## Setting the biaxial strain in the (0001) plane for a target maximum zone-centre phonon frequency without LO shift in WMoS4 (P-6m2)

At which biaxial strain in the (0001) plane does the maximum zone-centre phonon frequency without LO shift of WMoS4 (P-6m2) reach 468 cm⁻¹, to within 1 cm⁻¹? Calculations with LDA in SIESTA answer the question. The available runs cover -2, -1, 0, +1 and +2 % and nothing in between.

Starting from 0 %, the calculation gives 473 cm⁻¹.

The value is above the target. One point gives no direction, so we try +2 % next and get 463 cm⁻¹.

The last two results, joined by a straight line, suggest about +1.0 %. At +1 %, the nearest setting on offer, the value is 468 cm⁻¹.

This result falls inside the tolerance, and the search stops here.